At which share of S replaced by Se does the band gap of ZrS2 (CdI2 type) reach 0.79 eV, within 0.03 eV? Calculations with r2SCAN+D3(BJ) in the unnamed plane-wave code answer this. Runs are possible only at 0, 16.7, 50, 83.3 and 100 %.

A run at 0 % comes first. It gives 1.17 eV.

The first run at an extreme setting gave a value that was too high. This leaves settings on one side only. We therefore try 50 %. The result is 0.86 eV.

That step helped, but not enough. We go on to 83.3 %. There the value is 0.70 eV.

Neither 50 % nor 83.3 % gives a result within the tolerance. Their results lie on either side of 0.79 eV. Of the two, 50 % comes closer, with 0.86 eV. A straight line through both results meets the target at about 65 %.